The aim is to find the biaxial strain in the (001) plane that brings the density of KLaTi2O6 (Amm2) to 5.153 g/cm³, to within 0.008 g/cm³. Each run is a calculation with PBE in VASP 6.6.1. Calculations are available only at -3, -2, -1 and 0 %.

Starting at 0 %, the result is 4.989 g/cm³. So far the value is too low. It is known that stretching a crystal usually lowers its density, and this points to -2 % as the next setting. The calculation there gives 5.102 g/cm³.

A linear estimate from the two latest runs gives about -2.9 %. Running at -3 %, the closest available setting, yields 5.153 g/cm³. Since the value is now within the tolerance, no further runs are needed. The search took three runs in all.